Going through crystals that contain aluminium to hit a chosen effective electron mass

Which of these 10 crystals that contain aluminium has an effective electron mass of 0.54 mₑ, within 0.01 mₑ? We find out by calculating effective electron mass for one candidate after another with r2SCAN in VASP.

For each candidate, the minimum direct gap is already known from earlier calculations, as shown in the table.

```
candidate,structure,minimum direct gap (eV)
AlPO4,P6_422,6.262
AlGa2InP4,Amm2,1.734
Ca2TaAlO6,P4/mmm,2.656
LaAl2BiO6,Imm2,3.964
ScAl2GaN4,Cm,3.802
YScAlN3,C2/m,1.550
MgAlNO,Pmc2_1,3.909
Al2BAsP2,I-4m2,1.131
MgZnAl4O8,Cm,4.087
Al2Ga2InAs5,Cm,1.277
```

Looking at earlier results for crystals that contain aluminium, we see that a larger minimum direct gap usually comes with a larger effective electron mass. That tells us where to look.

We begin with LaAl2BiO6 and get an effective electron mass of 0.38 mₑ. This is too low. A crystal with a larger minimum direct gap is next. This is AlPO4, with a minimum direct gap of 6.262 eV. It gives 0.54 mₑ. So the search stops here: this crystal is the one, found after two runs.